The study seeks the pressure at which Ru (hcp) has a lattice parameter c of 4.2342 Å, within 0.0010 Å. We run PBEsol in Quantum ESPRESSO 7.5 to find it. Runs are available at 0, 2, 4 and 6 GPa and at no other setting.

The first run, at 6 GPa, gives 4.2197 Å. It is known that pressure usually shortens the lattice parameters. As the present result is too low, the search continues with 4 GPa and finds 4.2266 Å. Drawing a straight line through the last two results places the target near 1.8 GPa. We take 2 GPa, the nearest setting we can use, and obtain 4.2337 Å. The value is close enough to the target, so the search concludes after three runs.

We collect all runs in the following table, in the order in which they are made.

```
pressure (GPa)   c (Å)
6               4.2197
4               4.2266
2               4.2337
```